The question was which of 12 crystals of space group C2/m had a mean nearest-neighbour distance of 2.567 Å, within 0.020 Å. The mean nearest-neighbour distance was calculated for one candidate at a time with PET-OMat-S in UPET 0.3.1. Below, the already known mean atomic mass is listed for every candidate.

| candidate | mean atomic mass (u) |
|---|---|
| HfTa2CrW2 | 160.0 |
| TiTaWC3 | 74.8 |
| CoNi4Si10 | 38.3 |
| ScBiN2 | 70.5 |
| Ge2Sn | 88.0 |
| Hf2TiN3 | 74.5 |
| Ni4Pt3 | 117.1 |
| NbGaO4 | 37.8 |
| Ca4NbSbS8 | 45.1 |
| YScAlN3 | 33.8 |
| Sc3BN4 | 25.2 |
| RuOs3P8 | 76.6 |

For crystals of space group C2/m, earlier results indicated that the mean nearest-neighbour distance was mostly larger where the mean atomic mass was higher. This rule guided the search.

The first candidate was CoNi4Si10, whose mean nearest-neighbour distance came out as 2.327 Å. A candidate with a higher mean atomic mass was needed because the result was too low. RuOs3P8, with 76.6 u, gave 2.295 Å. Contrary to the rule of thumb, RuOs3P8 gave a value further from the target. The mean atomic mass alone did not decide the outcome. Since the value fell short of the target, the next candidate was Ge2Sn, with a higher mean atomic mass of 88.0 u. Its result was 2.559 Å. This crystal matched the target of 2.567 Å, and the search was ended after three runs.